**Finding the biaxial strain in the (0001) plane that gives LiHF2 (R-3m) the wanted density**

So here's the problem: for LiHF2 (R-3m), what biaxial strain in the (0001) plane gives a density of 2.157 g/cm³, to within 0.007 g/cm³? We'll work it out with PET-OMat-S calculations in UPET. Runs exist for -2, -1, 0, +1 and +2 %. Those are the only settings we can pick from.

So first we try 0 %. That gives 2.171 g/cm³. The value so far is too high. We know that stretching a crystal usually lowers its density, so the next setting should lie on the side that corrects this. That points to +2 %, which gives 2.098 g/cm³.

Somewhere between 0 % and +2 % the target must be reached, so we try +1 % next and get 2.134 g/cm³. Between 0 % and +1 % there is no other setting to try, and the target of 2.157 g/cm³ lies between their results. Neither is within the tolerance. The best we have is 0 %, with 2.171 g/cm³. A straight-line interpolation suggests the target would sit near +0.4 %.